At which pressure does Be (hcp) have a maximum zone-centre phonon frequency without LO shift of 722.82 cm⁻¹? A deviation of up to 3.00 cm⁻¹ is accepted. The search uses r2SCAN calculations run in the unnamed plane-wave code. Runs are possible only at the following settings: 0, 2.5, 5 and 10 GPa.

At 0 GPa, the first run gives 705.94 cm⁻¹.

Run 1 used the outermost setting. The value was below the target. Settings past this end do not exist. The search therefore continues inward with 2.5 GPa. This run gives 724.25 cm⁻¹.

This lies within the tolerance. The search ends after two runs.

An exact 722.82 cm⁻¹ would follow at roughly 2.30 GPa, by interpolation between runs.